The question is which of 15 crystals with the Heusler structure has an elastic constant C44 of 87 GPa, within 3 GPa. The elastic constant C44 is calculated for one candidate at a time with PET-OMAD-S in UPET 0.3.1. Earlier calculations provide the volume per atom for all candidates. The table gives them.

| candidate | volume per atom (Å³) |
|---|---|
| LiAl2Ir | 13.433 |
| HfAlNi2 | 13.667 |
| LaMg2Ag | 23.630 |
| MgInSn2 | 24.796 |
| MgInNi2 | 14.192 |
| HfZnAu2 | 17.097 |
| YAu2Sn | 20.759 |
| MgAg2Au | 17.000 |
| LiPd2Bi | 16.771 |
| ScInAg2 | 18.596 |
| VInFe2 | 12.754 |
| LuRu2Sn | 16.820 |
| Ta2CdMo | 17.324 |
| TiTaRu2 | 14.841 |
| LiPd2Pb | 16.294 |

Earlier results for crystals with the Heusler structure show a trend. Those with a larger volume per atom mostly have a lower elastic constant C44. This guides the choice of candidate.

1. The first candidate is LaMg2Ag. Its elastic constant C44 comes out as 8 GPa.
2. The target is higher. Hence HfAlNi2 is tried, whose volume per atom is smaller at 13.667 Å³. Its value is 52 GPa.
3. The value is too low. The search moves to a smaller volume per atom. For VInFe2, with 12.754 Å³, the result is 85 GPa.

With this result the search is complete after three runs. This crystal is the answer.